The search covers 12 crystals of three elements and looks for a formation energy of -1.8607 eV/atom ± 0.0800 eV/atom. Each candidate gets its own PBE calculation in SIESTA 5.4.2. The mean atomic mass of each candidate, known beforehand, appears below.

| candidate | structure | mean atomic mass (u) |
|---|---|---|
| Al2FeCo | Heusler | 42.19 |
| InAg2Sn | P-6m2 | 112.32 |
| Li3AuBr4 | I4/mmm | 67.18 |
| AuPtSn2 | P-3m1 | 157.37 |
| TlBiTe2 | R-3m | 167.14 |
| Al2Cu3Rh3 | R-3m | 69.17 |
| ScNbSi4 | Amm2 | 41.70 |
| Ta6SnSb | Pm-3 | 165.77 |
| CsNaF3 | cubic perovskite | 42.58 |
| Ga4As3N | Cmmm | 64.71 |
| Sc6InN7 | Immm | 34.47 |
| Cr3GeN | R-3m | 48.52 |

For crystals of three elements, earlier results link a higher mean atomic mass to a higher formation energy in most cases. The search uses this to pick candidates.

The first calculation treats Ga4As3N and yields 0.1485 eV/atom. The value is too high. Next comes Sc6InN7, with a lower mean atomic mass of 34.47 u, and it gives -1.8424 eV/atom. This crystal is the one the search looks for, and the search ends after two runs.